Searching crystals that contain niobium for a target density of states near the Fermi level

Search over 15 crystals that contain niobium for a density of states near the Fermi level of 1.053 states/eV per atom within 0.020 states/eV per atom. Method: PBE in Quantum ESPRESSO, one candidate per run. Each candidate's mean nearest-neighbour distance, taken from earlier calculations, is listed below.

| candidate | structure | mean nearest-neighbour distance (Å) |
|---|---|---|
| Nb6PdPt | P4/mmm | 2.83 |
| NbAl | I4_1/amd | 2.79 |
| TiNbN2 | P4/mmm | 2.16 |
| NbGe2B | R3m | 2.40 |
| TaNbCN | Cm | 2.23 |
| MgNbO3 | cubic perovskite | 2.16 |
| Ti2NbCN2 | P-3m1 | 2.16 |
| NbC | NiAs type | 2.28 |
| NaLiNbSe2 | P3m1 | 2.69 |
| NbAlCoRu | P4mm | 2.61 |
| TiNbO4 | Cmmm | 2.00 |
| Ca2TiNbO6 | P4/mmm | 2.11 |
| SrNbAl2O6 | P4/mmm | 1.98 |
| TiNbAlC | P6_3mc | 2.32 |
| NbGaCo2 | P4/mmm | 2.54 |

Guide: for crystals that contain niobium, earlier results show a higher density of states near the Fermi level mostly where the mean nearest-neighbour distance is larger. For NaLiNbSe2, tried first, the density of states near the Fermi level comes out at 0.462 states/eV per atom. Below the target, so a larger mean nearest-neighbour distance is needed: Nb6PdPt, at 2.83 Å, gives 1.049 states/eV per atom. The answer is Nb6PdPt, at 1.049 states/eV per atom, found in two runs.